Using r2SCAN in the unnamed code, we search for the pressure at which the density of ZnSe (rock salt) equals 6.516 g/cm³, give or take 0.030 g/cm³. Calculations are available only at 0, 2, 4 and 8 GPa, so the answer has to be one of these settings.

Starting at 0 GPa, we find 6.381 g/cm³.

With the value too low, the relevant fact is that pressure raises the density. Accordingly the next run uses 4 GPa, giving 6.673 g/cm³.

A straight line through the last two runs reaches the target at about 1.8 GPa. The nearest available setting is 2 GPa, which gives 6.533 g/cm³.

That is close enough to 6.516 g/cm³, and the search stops after three runs.